# Searching crystals that contain tungsten for a target band gap

Among 10 crystals that contain tungsten, which one comes to a band gap of 0.380 eV, within 0.040 eV? To find out, TPSS calculations are run in VASP, one crystal at a time. Before these calculations, the structures had been relaxed with r2SCAN+D3(BJ).

Below, the candidates are listed with their known mean atomic masses.

```
candidate         mean atomic mass (u)
TaWSe3S (Pm)                    105.63
W3MoS12 (P4)                     64.51
WSe3 (P6/mmm)                   105.19
WS3 (P4/ncc)                     70.00
Ta2WSe4S2 (P3m1)                102.86
WMo3S8 (Imm2)                    60.68
WSe3 (ReO3 type)                105.19
WMoS6 (P4cc)                     59.02
WMo3S12 (P4)                     53.53
WSe3 (P4/ncc)                   105.19
```

Earlier results for crystals that contain tungsten show that those with a higher mean atomic mass mostly have a smaller band gap. This guides the choice of the next candidate.

1. For WMo3S8, the first candidate, the result is 0.917 eV.
2. Above the target. Next is Ta2WSe4S2, with a mean atomic mass of 102.86 u, which is higher. The calculation gives 0.000 eV.
3. Too low, so a lower mean atomic mass is wanted next. WS3, with 70.00 u, gives 0.895 eV.

No crystal was found. Over three runs, the results narrowed the expected mean atomic mass to the range from 70.00 u to 102.86 u, and the rule used for the search points to the same range. None of the remaining candidates has a mean atomic mass there. Ta2WSe4S2 came closest, with 0.000 eV.